## Tuning the mean nearest-neighbour distance of CaAl2 (cubic Laves) through the pressure

I ask at which pressure the mean nearest-neighbour distance of CaAl2 (cubic Laves) reaches 2.9294 Å, within 0.0030 Å, and answer this with PBEsol+D3 calculations in GPAW. The settings available to me were 0, 0.5, 1 and 2 GPa, and I have no results in between.

I start at 1 GPa and obtain 2.9360 Å. At this point my result was too high. It is known that pressure usually brings the atoms closer together, so the next setting I chose was 2 GPa, and it yielded 2.9211 Å. The search ended without a match. Between the adjacent settings 1 GPa and 2 GPa, the result passes through 2.9294 Å, but neither run falls within the tolerance. Of the two, 1 GPa comes closest with 2.9360 Å. Interpolating linearly, I estimate that the target corresponds to about 1.44 GPa.